Screening crystals that contain carbon for a target minimum direct gap

Among 8 crystals that contain carbon, the aim is to find a crystal with a minimum direct gap of 5.236 eV, within 0.200 eV. Each candidate is calculated in turn, using PBE0@PBE in GPAW 26.7.0. Before these calculations, the crystal structures had been relaxed with a different method, LDA. The following table lists the known mean atomic mass of each candidate.

| candidate | structure | mean atomic mass (u) |
|---|---|---|
| SnC | wurtzite | 65 |
| GeC | P6_3mc | 42 |
| Si2CO6 | C2 | 18 |
| GeC | R-3m | 42 |
| SnC3O8 | C2/m | 24 |
| SiC | R-3m | 20 |
| CO2 | P4_12_12 | 15 |
| SiC | zinc blende | 20 |

Since, among crystals that contain carbon, the minimum direct gap has mostly been smaller where the mean atomic mass is higher, the workflow takes this into account when choosing the next candidate. The first candidate is SnC, whose minimum direct gap comes out as 2.527 eV. With the last result too low, GeC (P6_3mc) is chosen next for its lower mean atomic mass of 42 u. Its calculation gives 5.157 eV. The result matches the target of 5.236 eV within the tolerance, so the search stops with this crystal.